Tuning the volume per atom of La (bcc) by pressure

We looked for the pressure at which the volume per atom of La (bcc) comes to 37.112 Å³, allowing a tolerance of 0.200 Å³. Each run used r2SCAN in GPAW 26.7.0. Calculations are available only at the following settings: 0, 1, 2 and 4 GPa.

Starting from 0 GPa, the first result is 38.521 Å³.

The value so far is too high. Since pressure lowers the volume per atom, the next setting to try is 1 GPa, which gives 37.167 Å³. That is close enough to the target of 37.112 Å³, and the search ends.